We want to find the strain along [001] under uniaxial stress at which Co2Ni3Cu2 (Cm) has a uniaxial stress of -2.2 GPa, to within 0.2 GPa, using EAM calculations in LAMMPS 22 Jul 2025. Calculations are available only at the following settings: -1.6, -0.8, +0.8 and +1.6 %.

Starting at +1.6 %, the result is 2.1 GPa. The value so far is too high. Since more stretching needs more tensile stress, the next setting to try is +0.8 %, which gives 1.1 GPa. From a linear estimate based on the last two runs, the target should be reached near -1.84 %. The closest setting we can use is -1.6 %, and it yields -2.1 GPa. At -1.6 % we obtain -2.1 GPa, which meets the target. The search needed three runs.